**Pressure as a control on the lattice parameter c of Y3NbO7 (Cmmm)**

Calculations with PW91 in SIESTA 5.4.2 are used to determine the pressure at which Y3NbO7 (Cmmm) has a lattice parameter c of 3.790 Å, to within 0.005 Å. Calculations are available only at the following settings: 0, 5, 10 and 20 GPa.

At 0 GPa, the initial run returns 3.835 Å. The current value is too high, and the physics offers a clear guide here: pressure usually shortens the lattice parameters. Following this, the search turns to 10 GPa, where the value is 3.806 Å. From a linear estimate based on the last two runs, the target should lie near 15.5 GPa. A run at the nearest available setting, 20 GPa, gives 3.781 Å. The search ends without a suitable setting. The target, 3.790 Å, falls between the results for 10 GPa and 20 GPa, two adjacent settings, and neither lies within the tolerance. The nearer result is that of 20 GPa, at 3.781 Å. Interpolating linearly between them suggests the target would be reached near 16.4 GPa.